Calculations with PBEsol in GPAW locate the pressure at which the density of In2AsP (P-4m2) comes to 5.39 g/cm³, accepting a deviation of 0.01 g/cm³. We compute this quantity only at 0, 0.5, 1 and 2 GPa.

The search begins at 0 GPa, which yields 5.23 g/cm³. So far the value is too low. The known trend that pressure raises the density points toward 0.5 GPa, and the run there produces 5.27 g/cm³. Drawing a straight line through the two latest results places the target at about 2.00 GPa. At the nearest setting, 2 GPa, we find 5.39 g/cm³. This run satisfies the tolerance and completes the search.